We search among 11 crystals that contain rhodium for one with a density of states near the Fermi level of 0.825 states/eV per atom. A difference of 0.030 states/eV per atom is allowed. Each candidate is calculated in turn with LAK in VASP 6.6.1. The atomic positions and cells had been relaxed with r2SCAN before these runs.

The table gives the known mean atomic mass of each candidate.

```
candidate,structure,mean atomic mass (u)
CuRhAs,P-62m,80.5
TiAlRh2,P4/mmm,70.2
LaRh2As2,P4/nmm,98.9
RhIr,Pmmm,147.6
CoRhAs,P-62m,78.9
CaRhO3,Cmcm,38.2
Al3Rh,R-3m,46.0
PtRhMo2,Pmm2,122.5
RhIrO4,Cmmm,59.9
AuRh3,Cmmm,126.4
RhRu,C2,102.0
```

Earlier results hold a useful hint for crystals that contain rhodium. Those with a higher mean atomic mass tend to have a higher density of states near the Fermi level. So the mean atomic mass guides the search.

We begin with CoRhAs and obtain 0.524 states/eV per atom. The value is below the target. Next comes RhRu, whose mean atomic mass is higher at 102.0 u. The result is 0.927 states/eV per atom. The straight line through the last two results reaches the target at a mean atomic mass of about 96.2 u, and LaRh2As2 (98.9 u) is closest among those left. It gives 0.605 states/eV per atom. This search finds no crystal. The results so far suggest a mean atomic mass between 98.9 u and 102.0 u. The rule of the search suggests the same. But no candidate left to try lies in that range. Of all results, RhRu came closest, at 0.927 states/eV per atom.